Target: a band gap of 5.34 eV, within 0.10 eV, among 12 crystals of space group C2/m. Candidates are run one by one with LDA in GPAW 26.7.0. Structures were relaxed beforehand with PBEsol.

The mean atomic mass of each candidate is already known:

| candidate | mean atomic mass (u) |
|---|---|
| ZrTi2CrC4 | 35.9 |
| Ge7TeSe6 | 79.3 |
| HfTiO4 | 48.4 |
| Al6Au5Pd | 104.4 |
| Na2In3AgS6 | 57.6 |
| GaIn3N4 | 58.8 |
| Y2Sc2InN5 | 45.3 |
| Nb2Se5 | 83.0 |
| Zn13Co | 64.9 |
| Ga2O3 | 37.5 |
| Li4BrCl3 | 26.8 |
| Ba2LaNbO6 | 60.2 |

Earlier results show a pattern for crystals of space group C2/m. Those with a higher mean atomic mass mostly have a smaller band gap, which guides the next pick.

The search starts with GaIn3N4, which gives 0.30 eV.

To bring the value up, Li4BrCl3 follows, whose mean atomic mass of 26.8 u is lower. Result: 5.32 eV.

Target met: Li4BrCl3 gives 5.32 eV, after two runs.